Using PBEsol in the unnamed code, the biaxial strain in the (001) plane is varied until the Drude plasma energy of TaC (rock salt) lies within 0.02 eV of 8.23 eV. The available settings were limited to -1.6, -0.8, 0, +0.8 and +1.6 %.

The first run, at 0 %, gives 8.31 eV.

This is too high, and one run does not show which way to go, so a second run is made at +0.8 %. It gives 8.23 eV. With this value inside the tolerance, the search stops after two runs.